Target: a density of 6.544 g/cm³, within 0.200 g/cm³, among 11 crystals of space group P312. Candidates are computed one by one using PBEsol in VASP 6.6.1. The known mean atomic mass of each candidate:

```
candidate   mean atomic mass (u)
SrGeTeO6                      43
Ta6C2N                       125
HfGeO4                        53
Li2FeP2Te6                    82
Li2FeP2Se6                    55
Li2FeP2S6                     29
SrBiAsS6                      63
Sn6CO                         93
InAg5BiO6                     74
SrPtTeO6                      56
InAg5PO6                      60
```

Following earlier results for crystals of space group P312, in which a higher mean atomic mass mostly came with a higher density, the choice is made accordingly.

1. The search begins with InAg5PO6, at 7.976 g/cm³.
2. Since the value is too high, we pick HfGeO4 with its lower mean atomic mass (53 u) and obtain 3.475 g/cm³.
3. A linear estimate from the last two results points to a mean atomic mass near 58 u, so we take SrPtTeO6 (56 u), the nearest remaining, and get 6.581 g/cm³.

That matches 6.544 g/cm³ within tolerance, and this crystal is the one looked for, found after three runs.